Our target is a density of 7.549 g/cm³ for V3Ge (Pm-3n), within 0.020 g/cm³, and the setting to vary is the biaxial strain in the (001) plane. Each run is a PBEsol calculation in VASP. Only certain settings are open to the calculations here, namely -4.5, -3, -1.5 and 0 %.

The opening run is made at -1.5 % and returns 7.276 g/cm³. Because stretching a crystal usually lowers its density, a value that is too low points towards -3 %. Running that setting yields 7.410 g/cm³. Drawing a straight line through the two most recent results puts the target near -4.6 %. We run at -4.5 %, the closest setting on offer, and get 7.549 g/cm³. With 7.549 g/cm³ at -4.5 %, the target is met, after three runs in all.